Which of these 13 crystals that contain rubidium has a volume per atom of 44.03 Å³, within 1.00 Å³? We calculate the volume per atom with LAK in VASP 6.6.1, one candidate at a time.

For every candidate we already know the mean atomic mass, as the following table shows.

| candidate | structure | mean atomic mass (u) |
|---|---|---|
| Rb2CrF6 | Fm-3m | 37.4 |
| RbLiSO | P3m1 | 35.1 |
| CsRbPtI6 | F-43m | 130.5 |
| CsRbPb2Br6 | P4/mmm | 111.2 |
| Rb2CaMgF6 | Fm-3m | 34.9 |
| Rb2ClF | P4/mmm | 56.3 |
| Rb2PdCl4 | P4/mmm | 59.9 |
| RbKCrF6 | F-43m | 32.3 |
| RbF | rock salt | 52.2 |
| Rb2PtGe2 | P-3m1 | 102.3 |
| RbK2AuO | P4/mmm | 75.3 |
| RbK2SbCl6 | Fm-3m | 49.8 |
| Rb2SnBr6 | Fm-3m | 85.5 |

Earlier results for crystals that contain rubidium show that those with a higher mean atomic mass mostly have a larger volume per atom. We use this to guide the choice.

We begin with Rb2PdCl4, which gives 32.15 Å³.

Too low. We therefore choose Rb2SnBr6, with a higher mean atomic mass of 85.5 u, and obtain 34.08 Å³.

To bring the result up, we pick a crystal with a higher mean atomic mass, namely Rb2PtGe2 at 102.3 u. The calculation gives 43.56 Å³.

This result agrees with 44.03 Å³ within the tolerance, and the search ends with this crystal after three runs.